Which pressure gives SnPbSeS (R3m) a density of 6.899 g/cm³, within 0.020 g/cm³? Each run is a PBE calculation in VASP. Runs are limited to 0, 1, 2 and 3 GPa.

The first run, at 1 GPa, gives 6.773 g/cm³. Current value: too low. It is known that pressure raises the density. This points to 2 GPa as the next setting, and it gives 6.890 g/cm³. That lies close enough to the target of 6.899 g/cm³, and the search stops here after two runs.